At which thickness of a film with (11-20) faces does the electron affinity of MgZnO2 (R3m) reach 3.416 eV, within 0.010 eV? Calculations with r2SCAN in VASP answer this. Before these calculations, the structures were relaxed with another method, PBE. Runs could be performed at 4.9, 6.5, 8.2 and 9.8 Å and at no other settings.

The search begins at 4.9 Å, which gives 3.242 eV. With the first run placed at the extreme end of the range and its result too low, the search could only move in one direction. 8.2 Å was therefore tried next, giving 3.418 eV. The result falls within the tolerance, which concluded the search.